Status of the search among crystals of three elements for a wanted minimum direct gap

This search covers 13 crystals of three elements. The target is a minimum direct gap of 2.429 eV, with a tolerance of 0.100 eV, and I calculate the candidates singly with LDA in Quantum ESPRESSO 7.5. All structures were relaxed beforehand with r2SCAN+rVV10, and I kept them fixed for the calculations reported here.

Here is the mean atomic mass of every candidate, known in advance.

| candidate | mean atomic mass (u) |
|---|---|
| Pb2TeSe (P2_1/m) | 155.2 |
| Sn2OF2 (C2/m) | 58.3 |
| GaB2N3 (Fmm2) | 22.2 |
| ZnSnTe2 (P-6m2) | 109.8 |
| Pb2OF2 (C2/m) | 93.7 |
| Ge2OF2 (C2/m) | 39.9 |
| SnSb2Te4 (R-3m) | 124.7 |
| SnPb5O8 (P-1) | 91.6 |
| PbIF (P4/nmm) | 117.7 |
| GePb5O8 (P-1) | 88.3 |
| W3Te5O (Cm) | 133.9 |
| InB2N3 (Fmm2) | 29.7 |
| GeSb2Se4 (R3m) | 90.3 |

To choose the next candidate, I relied on earlier results for crystals of three elements: in these, a higher mean atomic mass mostly comes with a smaller minimum direct gap.

Starting with GePb5O8, I get 2.322 eV for the minimum direct gap.

The value is below the target. I therefore chose Sn2OF2, with its lower mean atomic mass of 58.3 u, and got 2.389 eV.

This crystal is the one that matches the target of 2.429 eV, so the search is complete.